## Finding a crystal with a chosen band gap among crystals that contain lead

To find which of 13 crystals that contain lead has a band gap of 2.357 eV within 0.100 eV, candidates are calculated one at a time with LDA in GPAW 26.7.0. The geometries come from an earlier relaxation with PBE. The table below gives the mean atomic mass of every candidate, which is known in advance.

| candidate | structure | mean atomic mass (u) |
|---|---|---|
| Sr2Pb2As3Cl3 | Cm | 92.08 |
| HfTiPb2O6 | Pmm2 | 73.68 |
| HfAl2PbO6 | R32 | 53.56 |
| Nb3Pb | Pm-3n | 121.48 |
| ZrPb3F10 | Pmmm | 64.49 |
| MgHg3Pb2S6 | P4/mmm | 102.74 |
| MgPb4Se2S3 | Cm | 110.72 |
| Pb2SeS | Pmm2 | 131.36 |
| Li2MgGe2Pb | R3m | 65.11 |
| Zr3Ti2Pb5O15 | R3m | 65.82 |
| Cs2Pb2Br3Cl3 | Amm2 | 102.63 |
| Li8GePbO8 | Amm2 | 25.74 |
| YAgPb | P-62m | 134.66 |

For crystals that contain lead, earlier results suggest that the band gap is mostly smaller where the mean atomic mass is higher. The choice of candidates follows this trend.

1. The search starts with ZrPb3F10, whose band gap comes out as 3.015 eV.
2. To bring the value down, a crystal with a higher mean atomic mass is chosen: Sr2Pb2As3Cl3, at 92.08 u. It gives 0.000 eV.
3. Joining the last two results with a straight line points to a mean atomic mass of roughly 70.51 u. Of those left, HfTiPb2O6, at 73.68 u, is nearest. It gives 2.281 eV.

With this result the target is met, and the search among the crystals is complete.